Our question: at what biaxial strain in the (10-10) plane does the density of Zn2HgTe2Se (P3m1) reach 6.21 g/cm³, within 0.02 g/cm³? We answer it with PET-OMAD-S calculations in UPET 0.3.1. The available settings are 0, +1.5, +3 and +4.5 %. No values in between can be computed here.

Run one, at 0 %, gives 6.53 g/cm³. Physics tells us that stretching a crystal usually lowers its density. The value is too high, so we step to +1.5 %. The result is 6.43 g/cm³. A linear estimate gives about +4.8 %. We pick +4.5 %, the closest available setting. The run gives 6.22 g/cm³. That is within the tolerance, so the search ends.